Among 12 films with (11-20) faces, a crystal with an ionisation energy of 8.020 eV, within 0.100 eV, was sought. Candidates were calculated one after another with r2SCAN in VASP 6.6.1. Before the search, the band gap of each candidate was known from earlier calculations. The values were these.

| candidate | crystal structure | film | band gap (eV) |
|---|---|---|---|
| GaAlN2(11-20) | R3m | 9.4 Å | 2.47 |
| Al3GaO6(11-20) | R-3 | 7.3 Å | 3.83 |
| ZnBeCdSe3(11-20) | P3m1 | 4.0 Å | 2.96 |
| ScAlN2(11-20) | R3m | 11.5 Å | 2.30 |
| AlInBiAs(11-20) | R3m | 11.2 Å | 0.71 |
| InCdSbS(11-20) | R3m | 11.0 Å | 1.17 |
| Zn2SeS(11-20) | P3m1 | 7.8 Å | 2.92 |
| CsCd4As3(11-20) | R-3m | 11.2 Å | 0.21 |
| Al3Ga2As5(11-20) | R3m | 4.0 Å | 2.13 |
| LaCuO2(11-20) | R-3m | 5.7 Å | 1.96 |
| Ba2TlPCl2(11-20) | P-6m2 | 4.4 Å | 0.70 |
| Mg2PCl(11-20) | P-6m2 | 6.7 Å | 2.08 |

The choice of candidates followed earlier results for films with (11-20) faces, in which a larger band gap mostly came with a higher ionisation energy.

The first candidate was GaAlN2(11-20), with an ionisation energy of 5.837 eV. The result fell short of the target, and Al3GaO6(11-20), whose band gap was 3.83 eV, was chosen for its larger band gap. It gave 8.058 eV. This was the crystal that had been looked for, and the search ended.